**Pressure as a route to a target density in TiTaRu2 (P4/mmm)**

This search looks for the pressure at which the density of TiTaRu2 (P4/mmm) equals 12.4 g/cm³, to within 0.1 g/cm³. All runs are done with PBEsol in SIESTA 5.4.2. The available settings are 0, 2, 4 and 8 GPa, and no others can be run.

At 0 GPa, the first value is 12.0 g/cm³.

The current result is too low, and pressure raises the density. The search therefore continues with 4 GPa, which gives 12.2 g/cm³.

By a linear estimate from the last two runs, the target lies at about 8.0 GPa. The next run uses the nearest setting, 8 GPa, and gives 12.4 g/cm³.

This result is close enough to the target, so no further run is needed.

All runs are collected here in the order they were carried out.

| pressure (GPa) | density (g/cm³) |
|---|---|
| 0 | 12.0 |
| 4 | 12.2 |
| 8 | 12.4 |